We search for the strain along [001] under uniaxial stress that brings the mean nearest-neighbour distance of NaLaHf2O6 (I-42m) to 2.168 Å, within 0.001 Å, using SevenNet-l3i5 calculations in SevenNet. Calculations are available only at -1, 0, +1 and +2 %.

The first run, at +1 %, gives 2.183 Å. The value so far is too high. Since stretching a crystal usually moves its atoms apart, the next setting is -1 %, which gives 2.168 Å. The result is within tolerance, which ends the search after two runs.